We seek, among 11 crystals of space group C2, a crystal whose formation energy is -2.112 eV/atom, to within 0.100 eV/atom. Candidates are calculated one after another with LDA in GPAW. Previous calculations supply the volume per atom for all candidates. They are listed below.

| candidate | volume per atom (Å³) |
|---|---|
| Si2CO6 | 10.0 |
| Mg3BeGe4P8 | 20.4 |
| LaYTaNbO8 | 12.4 |
| Cu2BrN | 15.3 |
| V2CdCuO7 | 12.0 |
| V2ZnCdO7 | 12.3 |
| Al2Ga4As3P3 | 21.2 |
| V2CdHgO7 | 13.6 |
| Nb4AsP3 | 15.6 |
| La3Y3Nb2O14 | 13.2 |
| Al8Cu3Rh | 14.3 |

In earlier results for crystals of space group C2, the volume per atom and the formation energy mostly rise together, so a larger volume per atom points to a higher formation energy. This rule informs the choice.

For Si2CO6, the first candidate, the calculation yields -2.425 eV/atom. The value lies below the target. A larger volume per atom is called for, and V2CdCuO7, at 12.0 Å³, gives -2.030 eV/atom. The result falls within the tolerance around the target. This crystal is therefore the one looked for, found after two runs.